This entry searches for the strain along [111] under uniaxial stress at which InSb (zinc blende) has a volume per atom of 36.84 Å³, within 0.03 Å³. All runs use rev-vdW-DF2 in CP2K 2026.2. Runs are available only at -1.2, 0, +1.2 and +2.4 %.

First run: +2.4 %, giving 37.08 Å³. The value so far is too high. Since stretching a crystal usually gives it more volume, the next setting is 0 %. It gives 36.60 Å³.

A linear estimate from the last two runs puts the target at about +1.2 %. The next run is at +1.2 %, the nearest setting. Result: 36.83 Å³. This meets the target of 36.84 Å³. No further runs.